The target is a mean nearest-neighbour distance of 1.9516 Å for GaN (wurtzite), within 0.0020 Å. The setting to vary is the pressure. Each run uses PET-OMat-S in UPET. We can run the calculation at 0, 3, 6 and 9 GPa, and at no other setting.

First run: at 9 GPa, the value is 1.9356 Å. The value so far is too low. We know that pressure usually brings the atoms closer together. The next setting is therefore 6 GPa. It gives 1.9456 Å. Draw a straight line through the last two points. It meets the target near 4.2 GPa. At 3 GPa, the closest setting, we get 1.9561 Å. The search ends without a match. Neighbouring settings 3 GPa and 6 GPa bracket the target 1.9516 Å. Both results lie outside the tolerance. Setting 3 GPa comes closest, with 1.9561 Å. Interpolating between the two gives about 4.3 GPa.